Calculations with UPET at the PET-OMat-S level are used to find the pressure at which AgAuPd2 (C2/m) has a volume per atom of 15.51 Å³ ± 0.07 Å³. The data set contains runs at 0, 5, 10 and 15 GPa and at no other settings.

A first calculation at 0 GPa gives 16.49 Å³.

Value so far: too high. Physically, pressure lowers the volume per atom. The search therefore moves to 10 GPa, with the result 15.49 Å³.

The result matches 15.51 Å³ within the tolerance. The search ends after two runs.